Among 16 crystals of space group Pm-3m, one with a heat capacity at 300 K of 24.32 J/(K·mol of atoms), within 0.30 J/(K·mol of atoms), was sought. The heat capacity at 300 K was calculated for one candidate at a time with UPET at the PET-OMAD-S level. For each candidate, the mean nearest-neighbour distance was determined in earlier calculations. These values are listed in the following table.

| candidate | mean nearest-neighbour distance (Å) |
|---|---|
| Lu3TiH8 | 2.003 |
| CdNi3C | 2.061 |
| Sc3TiN4 | 2.195 |
| Ca3CdF8 | 2.344 |
| Ti3CdC | 2.267 |
| Hf3NbC4 | 2.282 |
| Sc4Sb3P | 2.842 |
| Ca3GeN | 2.573 |
| HfTi3C4 | 2.196 |
| InNi3N | 2.068 |
| Ba4Se3S | 3.255 |
| Zr4C3N | 2.319 |
| La4SeS3 | 2.930 |
| Ti3AlN4 | 2.093 |
| Sr3CaS4 | 2.948 |
| Mg8SiGe3 | 2.745 |

In earlier results for crystals of space group Pm-3m, candidates with a larger mean nearest-neighbour distance mostly showed a higher heat capacity at 300 K as well. The search is directed accordingly. For InNi3N, calculated first, the result was 22.33 J/(K·mol of atoms). A result below the target was obtained, so Hf3NbC4 was selected, having a larger mean nearest-neighbour distance of 2.282 Å. The calculation gave 19.11 J/(K·mol of atoms). The result for Hf3NbC4 moved away from the target, contrary to the rule of thumb. The mean nearest-neighbour distance is therefore not the only factor, and the search was continued. Since the last result was too low, a candidate with a larger mean nearest-neighbour distance was taken. For Sc4Sb3P (2.842 Å), 24.24 J/(K·mol of atoms) was obtained. This crystal is therefore the one that was sought, and the search is ended.